The biaxial strain in the (0001) plane required for a chosen density in GaIn3Se2S2 (R3m)

Question: at which biaxial strain in the (0001) plane does the density of GaIn3Se2S2 (R3m) reach 4.826 g/cm³, within 0.007 g/cm³? We answer it with calculations using r2SCAN+D3(BJ) in VASP 6.6.1. The available settings are 0, +0.8, +1.6 and +2.4 %. There are no runs at any other setting.

The first calculation, at 0 %, yields 4.966 g/cm³. Current value: too high. The physics says that stretching a crystal usually lowers its density, so the next setting is +1.6 %, and it yields 4.864 g/cm³. Draw a straight line through the last two points: it hits the target near +2.20 %. We take +2.4 %, the closest setting, and get 4.822 g/cm³. That meets the target of 4.826 g/cm³ within the tolerance, which ends the search.